Calculations with PBEsol in VASP are used to determine the strain along [100] under uniaxial stress at which Fe9Co5Ni2 (P4/mmm) attains a volume per atom of 10.974 Å³, to within 0.006 Å³. The calculations, however, can be carried out only at the settings -3.6, -2.4, -1.2 and 0 %, and the answer must therefore be sought among these values.

A first calculation at 0 % yields 11.016 Å³.

It is known that stretching a crystal usually gives it more volume. With the current value too high, this fixes the side on which the search must continue, and the run with -1.2 % returned 10.990 Å³.

A straight line through the last two runs reaches the target at about -1.9 %. The nearest available setting is -2.4 %, which gives 10.961 Å³.

The search ends without a setting that meets the tolerance. The neighbouring settings -2.4 % and -1.2 % give results on either side of 10.974 Å³, but neither lies close enough to it. The nearer of the two is -2.4 %, with 10.961 Å³, and a straight line between the two results reaches 10.974 Å³ at about -1.9 %.